At which share of O replaced by N does the lattice parameter a of MgZn3O4 (Pm) come to 5.3554 Å, within 0.0050 Å? I answered this with calculations using PBE in Quantum ESPRESSO. Only 0, 6.25, 12.5 and 25 % can be used as settings.

The first run, at 12.5 %, gives 5.2823 Å. The result falls short of the target, but from one run I cannot tell whether to increase or decrease the setting. A second run at 6.25 % gives 5.2712 Å. The change went the wrong way. Turning to the other side, at 25 %, gives 5.3531 Å. This falls within the tolerance, which ends the search after three runs.